Which pressure gives Pd (fcc) a density of 11.389 g/cm³, within 0.020 g/cm³? Calculations with GFN1-xTB in tblite 0.8.0 will tell us. Our options for the calculation are 0, 1.5, 3, 4.5 and 6 GPa. Any answer has to be one of these.

Starting with 0 GPa, the result is 11.174 g/cm³. We are too low at this point. The physics helps here: pressure raises the density. So we move to 1.5 GPa, and that gives 11.284 g/cm³. If the change were linear, the target would be at about 2.9 GPa. Nearest to that is 3 GPa, and the run there gives 11.391 g/cm³. So we are within the tolerance of the target and can stop here.

Putting it all together, this table has each run in sequence, first to last.

```
pressure (GPa)  density (g/cm³)
0                        11.174
1.5                      11.284
3                        11.391
```